How the volume per atom of NaMgSb (P4/nmm) responds to biaxial strain in the (001) plane

This search looks for the biaxial strain in the (001) plane that brings the volume per atom of NaMgSb (P4/nmm) to 26.40 Å³. A deviation of up to 0.07 Å³ is accepted. All runs use PBE in VASP. The set of possible settings was limited to -3.6, -2.4, -1.2 and 0 %.

We begin at -1.2 %. The result is 27.35 Å³. The value obtained so far is too high. Since stretching a crystal usually gives it more volume, the search moves to -3.6 %. This run gives 26.39 Å³. The tolerance is met, and the search stops after two runs.